## Determination of the biaxial strain in the (110) plane yielding a specified density for BaTiO3 (cubic perovskite)

For BaTiO3 (cubic perovskite), the biaxial strain in the (110) plane that brings the density to 6.0 g/cm³ within 0.1 g/cm³ was sought through calculations with rigid-ion Morse in LAMMPS 22 Jul 2025. Results can be obtained at -4.5, -3, -1.5 and 0 %, and at no other settings.

The search was begun at −1.5 %, where 6.2 g/cm³ was obtained.

The result up to this point was too high. This, together with the fact that stretching a crystal usually lowers its density, led to 0 % being calculated next, and 6.0 g/cm³ was obtained.

With this, the target was reached to within the tolerance after two runs in total.